### Search over the shear strain between [001] and [110] for a specified minimum direct gap in BaTiO3 (cubic perovskite)

For BaTiO3 (cubic perovskite), we look for the shear strain between [001] and [110] giving a minimum direct gap of 3.09 eV, accepting results within 0.01 eV. The calculations use G0W0@PBE in VASP. Structural relaxation was carried out separately, using r2SCAN, before the properties were calculated. Only the settings 0, +1.8, +3.6 and +5.4 % are available for runs in this workflow.

The search begins with a run at 0 %. The result is 3.17 eV. The first run used a setting at the end of the available range, and its result was too high. Only settings on one side therefore remain, and the next to try is +3.6 %, which gives 2.98 eV. A straight line through the last two runs reaches the target at about +1.5 %. The nearest available setting is +1.8 %, which gives 3.08 eV. That is within the tolerance of the target value, and no further runs are needed.